Goal: find the strain along a shortest lattice vector under uniaxial stress that brings the mean nearest-neighbour distance of BiSbTeSe2 (single layer) to 2.8788 Å within 0.0006 Å, using PBEsol calculations in the unnamed code. For this check, calculations are possible at 0, +1, +2 and +4 % only, and I cannot add intermediate settings.

A first calculation at +4 % yields 2.8723 Å. I began at one end of the available settings. The value was too low, so the only settings left to try were on one side, and I continued with +1 %. It gave 2.8819 Å. A linear estimate from the last two points puts the target near +2.0 %. I ran the closest setting, +2 %, and got 2.8786 Å. This value is acceptable, and I stopped the search.